Goal: find the pressure at which the maximum zone-centre phonon frequency without LO shift of BiSbO4 (Cmmm) reaches 709 cm⁻¹, within 3 cm⁻¹. Calculated with SevenNet-l3i5+D3(BJ) in SevenNet 0.13.0. Settings are limited to 0, 4, 8 and 12 GPa. Other values cannot be run.

Run 1, at 0 GPa, gives 688 cm⁻¹. The value from the first run was too low. That run was already at an end of the available settings. So the search moves to the one side left. Next is 8 GPa, with 730 cm⁻¹. A line through the last two points hits the target near 4.0 GPa. Closest option is 4 GPa. Got 709 cm⁻¹. The result is within the tolerance. The search is finished after three runs.